# Which of the crystals that contain indium has the wanted mean nearest-neighbour distance

The target is a mean nearest-neighbour distance of 1.78 Å, within 0.04 Å, and the candidates are 11 crystals that contain indium. Calculations with PBE in VASP are run for one of them at a time.

We already know the mean atomic mass of all candidates, as follows.

```
candidate    structure  mean atomic mass (u)
GaIn5As6            Pm                    91
In2Ge2O7          C2/m                    44
Al5InN6           C2/m                    28
AlIn2BN4            Cm                    40
Mn3In4Ni8Re      Pm-3m                    80
AlGaInN3            Cm                    42
In3AsP2         C222_1                    80
LuYIn2         Heusler                   123
In4AgPt         P4/mmm                   127
GaIn3Sb2P2         R3m                    90
Ga3In2As5          R3m                    81
```

For crystals that contain indium, earlier results suggest that where the mean atomic mass is higher, the mean nearest-neighbour distance is mostly larger as well. That points us toward the next candidate.

We start with In4AgPt, which gives 2.85 Å. We are above the target, so we move to a lower mean atomic mass and take In2Ge2O7 (44 u). The result is 1.84 Å. If we draw a straight line through the last two results, the target falls at a mean atomic mass of roughly 39 u. The closest candidate left is AlIn2BN4, at 40 u, which yields 1.80 Å. So this is the crystal in question, and no further candidates need to be checked.